Searching crystals that contain phosphorus for a target bulk modulus

This protocol describes a search through 11 crystals that contain phosphorus for a bulk modulus of 211.4 GPa, within 4.0 GPa. The candidates are calculated one by one with tblite at the GFN1-xTB level. The table below lists the volume per atom of each candidate, known from earlier calculations.

```
candidate    structure  volume per atom (Å³)
B2PN               R3m                  8.97
GaAlP2           P-4m2                 21.92
GaInP2           P-4m2                 24.06
B4AsP3           I-42m                 12.25
In2AsP              Pm                 27.25
Al2In2AsP3        Cmm2                 23.70
Ga7As2P5           R3m                 22.91
Ga4SbAs2P           Cm                 24.76
In5As4P             Cm                 27.75
Al4Ga3As3P4        R3m                 22.05
Al4As3P             Pm                 21.52
```

The choice is guided by earlier results for crystals that contain phosphorus. In those, crystals with a larger volume per atom mostly show a lower bulk modulus.

1. For In2AsP, the first candidate, the bulk modulus is 60.0 GPa.
2. The value falls short of the target. A candidate with a smaller volume per atom is B2PN (8.97 Å³), and its result is 213.7 GPa.

Hence this crystal is the one we set out to find, and the search ends.